## Screening point defects in crystals that contain sulfur for a prescribed change in volume per atom

Among 11 point defects in crystals that contain sulfur, we look for one with a change in volume per atom of 3.2 % within 0.2 %. The change in volume per atom is calculated for one candidate at a time with PBE+D3(BJ) in GPAW 26.7.0.

Previous calculations give the distance to the site's neighbours of all candidates. They are shown in the following table.

| candidate | crystal structure | defect | mean distance to neighbours (Å) |
|---|---|---|---|
| TaFeS4 | P-6m2 | 25% Br | 2.6429 |
| HfSnS4 | P3m1 | 25% P | 2.6874 |
| ZrHf3Se4S4 | P3m1 | P-doped, cell of 36 atoms | 2.5282 |
| Mo2SeS3 | P-3m1 | Cl-doped, cell of 36 atoms | 2.4829 |
| WMoSeS3 | Pm | Br-doped, cell of 24 atoms | 2.6296 |
| WMoSe2S2 | P-6m2 | P-doped, cell of 24 atoms | 2.4318 |
| Ga4SeS3 | P3m1 | Br-doped, cell of 32 atoms | 2.6954 |
| Mo2Se3S | P-6m2 | Bi-doped, cell of 36 atoms | 2.7660 |
| SnSeS | Cm | Ga-doped, cell of 24 atoms | 2.5430 |
| HfS2 | CdI2 type | I-doped, −3% biaxial strain in the (0001) plane, cell of 27 atoms | 2.8890 |
| Ga4TeSe2S | P3m1 | Sb-doped, cell of 32 atoms | 2.6511 |

Among point defects in crystals that contain sulfur, a larger distance to the site's neighbours mostly goes with a larger change in volume per atom. This is known from earlier results. We use it to choose the next candidate. The first calculation, for Cl-doped Mo2SeS3, gives -0.7 %. Since the value is too low, HfSnS4 with 25% P is taken next for its larger distance to the site's neighbours of 2.6874 Å. The result is -1.7 %. Against expectation, the result for HfSnS4 with 25% P is further from the target. The distance to the site's neighbours gives only a rough guide. Since the value is too low, I-doped HfS2 is taken next for its larger distance to the site's neighbours of 2.8890 Å. The result is 3.1 %. With 3.1 %, I-doped HfS2 meets the target of 3.2 %. The search took three runs.